Which pressure gives ScAlN2 (P3m1) a lattice parameter c of 5.114 Å? We accept any result within 0.050 Å. To find out, we run PBEsol calculations in VASP 6.6.1. Keep in mind that only a few settings are available. They are 0, 5, 10, 15 and 20 GPa.

The first run is at 10 GPa. It gives 4.267 Å. The current value is too low. Here the physics helps, since pressure usually shortens the lattice parameters. The next setting is therefore 5 GPa. It gives 5.004 Å. The last step went the right way. It did not go far enough. So we continue to 0 GPa, which gives 5.118 Å. This value lies within the tolerance. The search ends after three runs. One last step is an interpolation between the runs. By that estimate, exactly 5.114 Å lies at about 0.18 GPa.